The aim is to identify which of 10 bismuth-doped crystals that contain tin has a substitution energy of 0.578 eV, to within 0.100 eV. The substitution energy is calculated with r2SCAN in VASP 6.6.1, one candidate at a time. Values of the change in volume per atom, obtained in earlier calculations, are available for all candidates and are given below.

```
candidate    crystal structure                      defect  change in volume (%)
IrSn2                 fluorite  Bi-doped, cell of 24 atoms                   1.4
Sr2SnO4                   Cmce  Bi-doped, cell of 28 atoms                   3.8
ZnCuAgSnSe4                I-4  Bi-doped, cell of 32 atoms                   1.2
Si7Sn                     Amm2  Bi-doped, cell of 32 atoms                   0.3
Si4GeSn2C5                  Pm  Bi-doped, cell of 24 atoms                   2.0
Si3Sn2C                   P3m1  Bi-doped, cell of 24 atoms                   1.2
Nb3Sn                    Pm-3n  Bi-doped, cell of 32 atoms                   0.4
Zn4GeSnO8                F-43m  Bi-doped, cell of 28 atoms                   7.8
SiGe3Sn2N8                  Pm  Bi-doped, cell of 28 atoms                   1.7
Rh3Sn2S2                  R-3m  Bi-doped, cell of 28 atoms                   2.1
```

The choice of candidates draws on earlier results for bismuth-doped crystals that contain tin, which indicate that a larger change in volume per atom mostly goes together with a higher substitution energy. As the first candidate, Bi-doped Si4GeSn2C5 is calculated, yielding a substitution energy of 0.877 eV. The result is above the target, which points to a crystal with a smaller change in volume per atom. For Bi-doped IrSn2, with a change in volume per atom of 1.4 %, the value obtained is 0.642 eV. With this result, the crystal sought has been found, the target of 0.578 eV having been met after two runs.